# Which biaxial strain in the (001) plane gives SiGe5Sn4 (Imm2) the wanted density

This search looks for the biaxial strain in the (001) plane at which the density of SiGe5Sn4 (Imm2) comes to 5.23 g/cm³, within 0.01 g/cm³, using GFN1-xTB in tblite. We can run calculations only at -1.5, 0, +1.5 and +3 %.

A first run at 0 % returns 5.28 g/cm³. The value so far is too high. Since stretching a crystal usually lowers its density, the search moves to +1.5 %, which gives 5.23 g/cm³. The target of 5.23 g/cm³ is met within the tolerance, so no further run is needed.